For Ni2PtRuSi4 (Pm), the biaxial strain in the (001) plane is varied until the volume per atom reaches 13.542 Å³ within 0.020 Å³. All runs use PBE in VASP 6.6.1. Calculations can be performed at -0.8, 0, +0.8 and +1.6 % only.

The initial run is made at 0 % and gives 13.433 Å³. +1.6 % is chosen next because the value is too low and stretching a crystal usually gives it more volume. The calculation returns 13.676 Å³. The linear estimate from the last two runs is about +0.72 %. The run at +0.8 %, the closest available setting, gives 13.554 Å³. The target of 13.542 Å³ is met within the tolerance after three runs.